Goal for HfNbCN (R3m): find the thickness of a film with (11-20) faces at which its work function reaches 3.38 eV, within 0.02 eV. We calculate this with PBE in CP2K 2026.2. The crystal structures were relaxed beforehand with PBEsol. The available settings are limited to 4.8, 6.3, 7.9 and 9.5 Å, and the answer must be sought among these.

First run at 7.9 Å: 3.45 eV.

That is too high, and one run doesn't show which way to go, so we tried 9.5 Å next. It gives 3.39 eV.

This falls within the tolerance of the target, and the search ends after two runs.